For CuPt (R-3m), the biaxial strain in the (0001) plane was sought at which the calculated product of resistivity and mean free path equals 8.647 ×10⁻¹⁶ Ω m² within 0.020 ×10⁻¹⁶ Ω m². All runs used PBEsol in VASP. At 0, +1, +2 and +3 %, and at no other setting, runs could be performed.

The search begins at 0 %, where the result is 8.264 ×10⁻¹⁶ Ω m².

At the outermost setting the value already fell short of the target, which leaves settings on one side only. Of these, +2 % is run next, with a result of 8.633 ×10⁻¹⁶ Ω m². This lies within the tolerance, so the search ends here.